Using vdW-DF-cx in SIESTA 5.4.2, we seek the biaxial strain in the (001) plane for which the in-plane stress of In4As3P (Pmm2) comes to 1.6 GPa, allowing a tolerance of 0.2 GPa. Only the settings -2.4, -1.2, +1.2 and +2.4 % were available for the calculations, and any answer must be drawn from them.

We begin at -1.2 %, which yields -0.9 GPa. The value so far was too low. Because more stretching needs more tensile stress, the next run used +2.4 %, which gave 1.5 GPa. The result falls within the tolerance, which ends the search after two runs.